**Tuning the lattice parameter c of CaMn2Sb2 (P-3m1) by changing the pressure**

For CaMn2Sb2 (P-3m1), we looked for the pressure at which the lattice parameter c was 7.3649 Å, give or take 0.0100 Å. We ran PBE in the unnamed code at one setting after another. We could only run calculations at 0, 2, 4 and 6 GPa, so we limited the search to these settings.

The first run, at 0 GPa, gave 7.4587 Å. At this point the value was too high. We knew that pressure usually shortens the lattice parameters, so we chose 2 GPa as the next setting, on the side that this pointed to. It gave 7.3590 Å. The value lay within the tolerance, and the search was complete after two runs.